The question is which of 12 crystals that contain indium has a longitudinal speed of sound of 6.995 km/s, within 0.100 km/s. The longitudinal speed of sound is calculated with SevenNet-l3i5+D3(BJ) in SevenNet, for one candidate at a time.

Earlier calculations give the volume per atom for every candidate. They are listed below.

```
candidate      structure  volume per atom (Å³)
ScAl2InO6             R3                10.080
Ga3In2N5             R3m                13.182
AlInP2             I-42d                22.789
Y2Al3GaIn2O12         R3                11.193
ScGaIn2O6          P-6m2                12.402
GaIn4Sb5             I-4                33.651
GaInAs2             P3m1                25.750
Al3InP2O10            P1                10.433
GaIn4BN6              P3                13.019
ScGaIn2O6          P-3m1                12.405
YSc2In2N5           C2/m                12.516
InCdAgSe3             Cc                28.131
```

Among crystals that contain indium, the volume per atom and the longitudinal speed of sound mostly move in opposite directions. So a larger volume per atom points to a lower longitudinal speed of sound. This guides the next choice. The first candidate is GaInAs2. Its longitudinal speed of sound comes out as 4.014 km/s. This is too low. So the next candidate should have a smaller volume per atom. It is ScAl2InO6, with a volume per atom of 10.080 Å³. It gives 7.765 km/s. A linear estimate from the last two results places the target near a volume per atom of 13.297 Å³. The closest remaining candidate is Ga3In2N5 (13.182 Å³). It gives 6.140 km/s. By a linear estimate, the target needs a volume per atom of about 11.550 Å³. Among the remaining crystals, Y2Al3GaIn2O12 is closest (11.193 Å³). It gives 7.037 km/s. So this crystal meets the target of 6.995 km/s. The search stops.